# Finding the strain along [100] under uniaxial stress that gives AlIn3Sb4 (Pm) a target volume per atom

I look for the strain along [100] under uniaxial stress at which the volume per atom of AlIn3Sb4 (Pm) comes to 34.777 Å³, within 0.020 Å³, using SevenNet-l3i5 in SevenNet 0.13.0. The available settings are -2, -1, 0, +1 and +2 %, and I have no runs between them.

Starting at 0 %, I get 34.848 Å³. The value so far is too high. Since stretching a crystal usually gives it more volume, I moved to −2 %, which gave 34.604 Å³. A straight line through the last two runs reaches the target at about −0.6 %. The nearest available setting is −1 %, which gives 34.726 Å³. The closest result I obtained is 34.726 Å³, for −1 %. It is not within the tolerance of the target. The neighbouring settings −1 % and 0 % bracket 34.777 Å³, and a straight line between their results crosses it at about −0.6 %.